### Reaching a target volume per atom in NaLi7O4 (Cm) by adjusting the biaxial strain in the (010) plane

Which biaxial strain in the (010) plane gives NaLi7O4 (Cm) a volume per atom of 8.98 Å³, within 0.01 Å³? Calculations with PBEsol, carried out in Quantum ESPRESSO, settle this. Runs can be carried out at -0.5, 0, +0.5 and +1 %, and at no other setting.

The search begins at 0 %, which yields 8.89 Å³. The value so far is too low. It is known that stretching a crystal usually gives it more volume. The next run therefore uses +0.5 %, which gives 8.96 Å³.

Since the last step fell short, the setting is pushed further to +1 %. The result is 9.02 Å³. The neighbouring settings +0.5 % and +1 % bracket the target of 8.98 Å³. Neither result lies within the tolerance. The closer of the two is +0.5 %, with 8.96 Å³. A straight line between the two results reaches the target at about +0.67 %.

The complete sequence of runs is given in the table that follows.

| strain (%) | volume per atom (Å³) |
|---|---|
| 0 | 8.89 |
| 0.5 | 8.96 |
| 1 | 9.02 |